Calculations with PBE+D3(BJ)-ATM in the unnamed code were run one candidate at a time to find which of 11 crystals of two elements gives a mean nearest-neighbour distance of 2.519 Å within 0.030 Å.

The mean atomic mass was known for each candidate in advance:

| candidate | mean atomic mass (u) |
|---|---|
| Sb2O3 (P-3m1) | 58.3 |
| NbO2 (I4_1/amd) | 41.6 |
| As2O3 (P-3m1) | 39.6 |
| BN (wurtzite) | 12.4 |
| NbAs (I4_1md) | 83.9 |
| VS (NiAs type) | 41.5 |
| NbAs (WC type) | 83.9 |
| GeO2 (rutile) | 34.9 |
| NbP (I4_1md) | 61.9 |
| KCl (rock salt) | 37.3 |
| GaN (wurtzite) | 41.9 |

For crystals of two elements, earlier results indicated that the mean nearest-neighbour distance was mostly larger where the mean atomic mass was higher. The search made use of this.

Run one was done for As2O3 and gave 2.138 Å. The value was below the target. Sb2O3 followed, with a higher mean atomic mass of 58.3 u, and yielded 2.273 Å. To bring the value up, a higher mean atomic mass was needed. NbAs (I4_1md), at 83.9 u, was calculated and returned 2.606 Å. The value was above the target. NbP followed, with a lower mean atomic mass of 61.9 u, and yielded 2.518 Å. The result met the target of 2.519 Å within the tolerance, so this was the crystal being sought.